Target: a Fermi velocity of 7.64 ×10⁵ m/s for CdHgTeS (P4/mmm), within 0.02 ×10⁵ m/s, set by pressure. Runs use PBEsol in the unnamed code. The accessible settings are limited to 0, 1.5, 3 and 4.5 GPa.

The first run, at 1.5 GPa, gives 7.40 ×10⁵ m/s. Too low, with no direction known from one run. A second run at 3 GPa gives 7.52 ×10⁵ m/s.

By a straight line through the last two results, the target lies at about 4.5 GPa. Run at the nearest setting, 4.5 GPa: 7.64 ×10⁵ m/s. This meets the target within the tolerance, and no further runs are needed.